Finding the biaxial strain in the (010) plane at which Hf2SiSnO8 (P-1) reaches a chosen strain normal to the plane

The aim here is to find the biaxial strain in the (010) plane at which the strain normal to the plane of Hf2SiSnO8 (P-1) reaches −0.37 %, within 0.08 %. This is done with calculations using PET-OMat-S+D3(BJ) in UPET 0.3.1. It should be kept in mind that runs are possible only at -1, -0.5, +0.5 and +1 %.

The value at +1 %, the first setting tried, is −0.75 %.

Because a crystal that is stretched in a plane usually gets thinner across it, and the value at this point is too low, it makes sense to move to −0.5 %. This run gave 0.38 %.

From the last two runs, a straight line would reach the target near +0.50 %. Since the nearest available setting is +0.5 %, the next run uses it and gives −0.38 %.

With this value inside the tolerance, the search is finished.